Search among crystals of space group R32 for a crystal with a given volume per atom

Which of 10 crystals of space group R32 has a volume per atom of 13.629 Å³ within 0.200 Å³? The volume per atom is calculated with MACE-MPA-0 in MACE, one candidate at a time. Each candidate's mean atomic mass, already known, is listed in the table.

```
candidate  mean atomic mass (u)
NdAl2BO6                  30.50
KBe2BO3F2                 17.10
MgAl2SnO6                 29.30
LaAl2BiO6                 49.78
Sc2ZrPbO6                 48.43
SrSc2PbO6                 48.07
YAlO3                     32.78
Nb3CN2                    53.12
Y2ZrPbO6                  57.22
La2ZrPbO6                 67.22
```

Earlier results for crystals of space group R32 show that those with a higher mean atomic mass mostly have a larger volume per atom, which guides the choice.

1. The search begins with Y2ZrPbO6, with a volume per atom of 15.258 Å³.
2. Since the result is too high, we turn to a lower mean atomic mass and take SrSc2PbO6 (48.07 u). It gives 13.633 Å³.

This result is within tolerance of the target, so this is the crystal sought.